Runs with r2SCAN+D3(BJ) in the unnamed code are used to find the strain along [110] under uniaxial stress at which GeO2 (rutile) reaches a static permittivity of 12.79. A deviation of up to 0.09 is accepted. Calculations are available only at -2, -1, 0, +1 and +2 %.

At 0 %, the first run gives 12.60. This value is too low. One run does not show which way to go. A second run is therefore made at +1 %. It gives 13.03. Between 0 % and +1 % there is no further setting. Their results enclose the target of 12.79. Neither lies within the tolerance. 0 % is closest, with 12.60. The target would be reached at about +0.4 % on a straight line.